Calculations at the HSE06 level in VASP 6.6.1 are used here to find at which biaxial strain in the (001) plane the minimum direct gap of NiF2 (rutile) equals 5.930 eV, within 0.004 eV. Relaxation of the structures had been done with PBEsol before this step. We can run the calculations at -1.6, -0.8, 0, +0.8 and +1.6 %, and at no other settings.

Starting at −0.8 %, the calculation gives 5.995 eV. Since the value is too high and a single run gives no direction, +0.8 % is tried next, with a result of 5.958 eV.

Next, +1.6 % is chosen as the setting nearest to +2.01 %, where a straight line through the last two runs meets the target. It gives 5.933 eV. Being within the tolerance, this result concludes the search.